Which strain along [111] under uniaxial stress gives ZnS (zinc blende) a mean nearest-neighbour distance of 2.3421 Å, within 0.0005 Å? Runs with Stillinger-Weber in LAMMPS 22 Jul 2025 are used to find it. Runs are available only at -2, -1, 0, +1 and +2 %.

The first setting is +1 %. It gives 2.3411 Å.

The last result was too low. The next setting was chosen on the side indicated by a known effect. That effect is that stretching a crystal usually moves its atoms apart. With +2 %, the value is 2.3423 Å. This is within the tolerance of the target, so the search stops.